**Biaxial strain in the (001) plane and the density of VAl3 (I4/mmm)**

The task for VAl3 (I4/mmm) is to find the biaxial strain in the (001) plane that brings its density to 3.63 g/cm³, within 0.01 g/cm³, using r2SCAN calculations in VASP. Available settings for the runs: 0, +1, +2 and +3 %, and no others.

The search starts at +1 %, which gives 3.74 g/cm³. Current result is too high, and stretching a crystal usually lowers its density. That points to +2 %, which comes out at 3.68 g/cm³. A straight line through the last two runs reaches the target near +2.8 %. The nearest available setting is +3 %, which gives 3.62 g/cm³. Close enough to 3.63 g/cm³. Done after three runs.